Identifying a crystal with a chosen electron affinity among single layers that contain sulfur

Which of 15 single layers that contain sulfur has an electron affinity of 5.55 eV, within 0.10 eV? We calculate the electron affinity one candidate at a time with PBEsol in GPAW. The crystal structures were relaxed beforehand with PBE. The candidates and their band gap, as obtained in earlier calculations, are:

\begin{tabular}{lr}
\hline
candidate & band gap (eV) \\
\hline
TaReS4 & 1.2 \\
Pb4SO3 & 1.5 \\
Bi2Sb2Te3SeS2 & 0.6 \\
In3Se2S & 1.4 \\
Hf2TiSeS5 & 0.4 \\
Sb4Te2Se3S & 0.4 \\
BaBiS2F & 0.9 \\
As4SeS5 & 2.2 \\
Pb4S3O & 1.0 \\
Zr2SeS3 & 0.7 \\
PtSnS4 & 1.3 \\
Ge2TeS & 1.0 \\
Hf2SeS3 & 0.9 \\
Ge4TeS3 & 1.1 \\
Bi2S2O & 1.0 \\
\hline
\end{tabular}

Guided by earlier results for single layers that contain sulfur, in which the electron affinity is mostly smaller where the band gap is larger, the search proceeds accordingly.

Starting with As4SeS5, we obtain an electron affinity of 3.45 eV. The value is too low. Next comes Ge4TeS3, with a smaller band gap of 1.1 eV, giving 3.42 eV. Contrary to the expected trend, Ge4TeS3 moves the result away from the target. The band gap is clearly not the whole story. To raise the result, the search moves to a smaller band gap with Hf2TiSeS5 (0.4 eV), which gives 5.56 eV. This is the crystal sought, and the search ends after three runs.